A hunt through crystals of four elements for a given minimum direct gap

The task: find, among 11 crystals of four elements, a crystal whose minimum direct gap comes within 0.080 eV of 2.141 eV. GPAW 26.7.0 computes one candidate after the other with HSE06@PBE. All calculations start from crystal structures that PBE+D3(BJ) has already relaxed. The mean atomic mass of every candidate is already known, as the table below lists.

| candidate | mean atomic mass (u) |
|---|---|
| Zr3HfSe6S2 (Pm) | 82.5 |
| Cs2Na2Br2O (I4/mmm) | 69.7 |
| Y2HSe2I (Pmm2) | 77.3 |
| LiYH2F2 (R3m) | 22.6 |
| WMo3Se4S4 (Pm) | 76.3 |
| Sb2SeSI2 (Pmn2_1) | 101.4 |
| In2BrClO2 (Pmm2) | 62.8 |
| Hf2Sn2SeS7 (P3m1) | 74.8 |
| WMoTe3S (Cm) | 115.8 |
| NbSeSBr2 (P-1) | 72.7 |
| AgAsNF (R3m) | 53.9 |

Earlier results for crystals of four elements show that those with a higher mean atomic mass mostly have a smaller minimum direct gap. This trend guides the choice of candidates.

We begin with WMoTe3S, which gives 1.417 eV. That is too low, so we pick a crystal with a lower mean atomic mass: Sb2SeSI2, with 101.4 u. It gives 2.140 eV. With that, the search finds its crystal and ends.